The question addressed is at which strain along [1-100] under uniaxial stress the density of ZnS (R3m) comes to 4.263 g/cm³, within 0.004 g/cm³. It is answered with PET-OMAD-S calculations in UPET. Only the settings -4.5, -3, -1.5 and 0 % are available for runs.

At -4.5 %, a value of 4.288 g/cm³ is obtained in the first run.

The value obtained so far is too high. Since stretching a crystal usually lowers its density, -1.5 % was run next, and 4.234 g/cm³ was obtained.

A straight line through the last two runs reaches the target at about -3.1 %. The nearest available setting, -3 %, gives 4.261 g/cm³.

The search is concluded after three runs. The setting -3 % gives 4.261 g/cm³, which meets the target of 4.263 g/cm³.